Runs with r2SCAN in VASP 6.6.1 are used to find the biaxial strain in the (001) plane at which the mean nearest-neighbour distance of BaFe2S4 (I4/m) equals 2.3809 Å within 0.0006 Å. Calculations are available only at the following settings: 0, +0.8, +1.6 and +2.4 %.

At +0.8 %, the result is 2.3768 Å.

The value so far is too low. Since stretching a crystal usually moves its atoms apart, the next run moves to +2.4 %, which gives 2.3843 Å.

A straight line through the last two runs reaches the target at about +1.67 %. The nearest available setting is +1.6 %, which gives 2.3806 Å.

The search is complete, since the result now meets the target of 2.3809 Å within the tolerance. It used three runs.

All runs from this section are collected in the following table in the order they were carried out.

```
strain (%)  mean nearest-neighbour distance (Å)
0.8                                      2.3768
2.4                                      2.3843
1.6                                      2.3806
```